With SevenNet-0 in SevenNet 0.13.0, 9 crystals with the wurtzite structure are calculated one at a time until a formation energy within 0.0600 eV/atom of -0.3452 eV/atom is found.

The table below lists the volume per atom of each candidate, taken from earlier calculations.

```
candidate  volume per atom (Å³)
GaAs                      23.81
ZnO                       12.41
GaP                       20.87
MgO                       12.24
CuBr                      23.13
SiSn                      27.71
ZnTe                      29.59
GeSn                      30.01
GaN                       11.75
```

Earlier work on crystals with the wurtzite structure shows that a larger volume per atom is mostly found together with a higher formation energy, and this is used to direct the search.

The search starts with GaP, which gives -0.4237 eV/atom. Below target. Next: CuBr, larger volume per atom (23.13 Å³). Result: -0.3313 eV/atom. This crystal meets the target of -0.3452 eV/atom, which concludes the search after two runs.